Aim: find the share of Sb replaced by As at which the density of AlSb (zinc blende) reaches 3.880 g/cm³, within 0.030 g/cm³. Calculations with PBEsol in VASP 6.6.1 answer this. Only the settings 0, 25, 50, 75 and 100 % can be computed.

The first run, at 0 %, gives 4.210 g/cm³. Run 1 was at an end of the available range. The value was too high. The search continues on the one remaining side. Setting 25 % gives 4.117 g/cm³. A linear estimate from the last two runs gives about 89 %. The run is made at 100 %, the nearest setting. Result: 3.692 g/cm³. A straight line through the last two runs reaches the target at about 67 %. The nearest available setting is 75 %. It gives 3.860 g/cm³. The target 3.880 g/cm³ is met within the tolerance. The search ends here.

The table lists all runs in the order in which they were made.

\begin{tabular}{lr}
\hline
share replaced (\%) & density (g/cm³) \\
\hline
0 & 4.210 \\
25 & 4.117 \\
100 & 3.692 \\
75 & 3.860 \\
\hline
\end{tabular}